I want the biaxial strain in the (0001) plane at which the volume per atom of Sb2Te3 (R-3m) reaches 32.187 Å³, within 0.020 Å³. I calculate it with PBE+D3(BJ) in CP2K 2026.2. Only -0.5, 0, +0.5 and +1 % can be computed, so I stay with those.

Starting point 0 %. Result: 32.046 Å³. I need to correct a value that is too low. Given that stretching a crystal usually gives it more volume, the setting to try is +0.5 %. It yields 32.194 Å³. That is within the tolerance, so I stop here. Interpolating between runs, I expect exactly 32.187 Å³ at about +0.476 %.